I searched for the biaxial strain in its plane that gives ZrSn3S8 (single layer) an electron affinity of 5.71 eV, accepting a deviation of 0.01 eV. All runs used r2SCAN with VASP. No settings other than -2.4, -1.2, 0, +1.2 and +2.4 % can be used for the runs.

At +1.2 %, the calculation gives 5.89 eV. Too high, but with only one run the direction is unknown. A run at 0 % gave 5.84 eV.

Linearly, the target would be reached at about -3.1 %. The nearest setting available is -2.4 %, and it yields 5.71 eV. With the result inside the tolerance, the search stops at this point.